Which of 14 crystals of space group I4/mmm has an effective electron mass of 0.84 mₑ, within 0.03 mₑ? Calculations with r2SCAN in VASP 6.6.1 answer this, one candidate at a time. The table below gives the band gap of every candidate, taken from earlier calculations.

| candidate | band gap (eV) |
|---|---|
| Cs2SnPbBr2Cl4 | 1.355 |
| RbAgO | 1.831 |
| NaAgO | 1.575 |
| KAgO | 1.881 |
| YAl4N5 | 1.171 |
| MgSc2O4 | 2.895 |
| Lu2MgO4 | 3.896 |
| RbCuO | 1.509 |
| Na2HgSe2 | 1.418 |
| Li2La2Si3O10 | 3.235 |
| Ca4CBr4 | 0.502 |
| YSc2GaN4 | 0.912 |
| Cd4CCl4 | 0.902 |
| Ag5Br4F | 0.612 |

The candidates are chosen with a rule drawn from earlier results for crystals of space group I4/mmm, in which those with a larger band gap have mostly shown a larger effective electron mass.

Taking KAgO as the first candidate, we obtain an effective electron mass of 0.62 mₑ. Since the result falls short of the target, we turn to a larger band gap and take MgSc2O4, with 2.895 eV, which gives 0.83 mₑ. The value lies within the tolerance, so this is the crystal the search was meant to find.